Goal: find the strain along [010] under uniaxial stress at which the volume per atom of TiSi2 (Fddd) reaches 13.779 Å³, within 0.020 Å³. Calculated with PBEsol in VASP 6.6.1. The available settings are -1.5, -0.75, 0, +0.75 and +1.5 %. Nothing in between can be run.

At +0.75 % the value is 13.881 Å³.
The result is too high. From physics, stretching a crystal usually gives it more volume. So the search goes to 0 %. It gives 13.791 Å³.
The result is within the tolerance. The search is finished after two runs.